To find which of 11 films with (001) faces came to an ionisation energy of 4.77 eV, within 0.20 eV, candidates were calculated singly in GPAW 26.7.0 with HSE06@PBE. The calculations used structures previously relaxed with PBEsol.

The band gap of each candidate, known from earlier calculations, was as follows.

```json
[
  {"candidate": "Zn3Hg2F10(001)", "crystal structure": "–", "film": "8 Å, Hg at the surface", "band gap (eV)": 4.66},
  {"candidate": "GaInO3(001)", "crystal structure": "C2/m", "film": "11.8 Å", "band gap (eV)": 2.15},
  {"candidate": "CdSnO3(001)", "crystal structure": "C2/m", "film": "14.1 Å", "band gap (eV)": 2.27},
  {"candidate": "Na2S(001)", "crystal structure": "Pnma", "film": "16.6 Å", "band gap (eV)": 2.91},
  {"candidate": "SiGe(001)", "crystal structure": "C2/c", "film": "13.9 Å, H-capped", "band gap (eV)": 1.56},
  {"candidate": "PbTe(001)", "crystal structure": "rock salt", "film": "6.4 Å", "band gap (eV)": 1.50},
  {"candidate": "SrWO4(001)", "crystal structure": "I4_1/a", "film": "11.8 Å", "band gap (eV)": 6.25},
  {"candidate": "ZrHfO4(001)", "crystal structure": "P2_1", "film": "10.5 Å", "band gap (eV)": 3.68},
  {"candidate": "NaBr(001)", "crystal structure": "rock salt", "film": "14.8 Å", "band gap (eV)": 5.37},
  {"candidate": "TlHgSe(001)", "crystal structure": "–", "film": "7 Å, Tl at the surface", "band gap (eV)": 0.95},
  {"candidate": "Si2Te3O10(001)", "crystal structure": "–", "film": "9 Å, Si at the surface", "band gap (eV)": 4.93}
]
```

Among films with (001) faces, a larger band gap had mostly gone with a higher ionisation energy in earlier results. The choice was guided by this.

The calculation for Si2Te3O10(001), the starting candidate, gave 7.62 eV.

The result was too high, so a crystal with a smaller band gap was taken next: GaInO3(001), whose band gap is 2.15 eV. It gave 7.90 eV.

The value for GaInO3(001) ran against the rule of thumb. The band gap was therefore not the only factor. A candidate with a smaller band gap was needed because the result was too high. TlHgSe(001), with 0.95 eV, gave 4.48 eV.

Drawing a straight line through the previous two results pointed to a band gap of about 1.05 eV. Among those left, PbTe(001) (1.50 eV) was closest. Its result was 4.60 eV.

With this result the crystal sought was found, and no further candidates were calculated.